Goal: an electron affinity of 1.9 eV, within 0.2 eV, among 14 single layers. The electron affinity comes from r2SCAN+rVV10 calculations in VASP, one candidate at a time. The crystal structures had been relaxed with rev-vdW-DF2 before these calculations.

Below, the candidates are listed with their band gap, taken from earlier calculations.

| candidate | band gap (eV) |
|---|---|
| NiH2O2 | 1.8 |
| MnCdCl4 | 3.2 |
| WTe2 | 1.2 |
| ZrSn2Se6 | 0.5 |
| WS2 | 2.0 |
| Sb4Te5Se | 0.8 |
| FePTe3 | 0.4 |
| Ag2ReCl6 | 1.4 |
| PtSnSe4 | 1.6 |
| Tl2O | 1.3 |
| SnPbO2 | 2.9 |
| BN | 5.2 |
| WSe2 | 1.7 |
| CrBr3 | 2.2 |

For single layers, earlier results suggest that a larger band gap mostly goes with a smaller electron affinity, and the choice of candidates follows this.

Starting with WTe2, the electron affinity is 3.6 eV. Since the value is too high, a larger band gap is needed. SnPbO2 has 2.9 eV and gives 2.0 eV. With this, the crystal that meets the target of 1.9 eV is found, and the search ends.